Using the unnamed code at the PBEsol level, we search for the share of Ga replaced by In at which the mean nearest-neighbour distance of Ga2C3N6 (R-3c) equals 1.398 Å within 0.002 Å. In the present work, only the settings 0, 25, 50, 75 and 100 % were accessible to calculation.

At 50 %, the first result is 1.389 Å. Because the value is too low and one run alone does not reveal which way to proceed, a second calculation at 75 % is carried out. It returns 1.397 Å. This value lies within the tolerance, and the search therefore ends after two runs.